Out of 8 crystals that contain nitrogen, one is sought whose maximum zone-centre phonon frequency without LO shift equals 547.3 cm⁻¹ within 9.0 cm⁻¹. The maximum zone-centre phonon frequency without LO shift is computed candidate by candidate with PET-OMat-S in UPET. The mean atomic mass of each candidate needs no new calculation. It is given in the table below.

| candidate | mean atomic mass (u) |
|---|---|
| HfMo2Si2N5 (R3m) | 49.66 |
| HfTi5C3N3 (Pm) | 41.32 |
| Y2ScGaN4 (P-42m) | 43.56 |
| ZrHf4N5 (R-3m) | 87.52 |
| YScAl4N6 (Cm) | 27.15 |
| Lu3InN4 (P4/mmm) | 86.97 |
| GaAlN2 (Pmc2_1) | 31.18 |
| Zr6TiN7 (R-3m) | 49.52 |

Earlier work on crystals that contain nitrogen links the mean atomic mass to the maximum zone-centre phonon frequency without LO shift inversely. Where the mean atomic mass is higher, the maximum zone-centre phonon frequency without LO shift mostly falls. This guides the selection. The calculation begins with HfMo2Si2N5 and yields 736.6 cm⁻¹. The target lies below this value. The next crystal should have a higher mean atomic mass, and ZrHf4N5, at 87.52 u, is chosen. Its result is 513.4 cm⁻¹. A linear estimate based on the two most recent results suggests a mean atomic mass of about 81.77 u. The nearest remaining crystal is Lu3InN4, whose mean atomic mass is 86.97 u. It gives 552.5 cm⁻¹. This is the crystal that was looked for. No further candidate needs to be examined.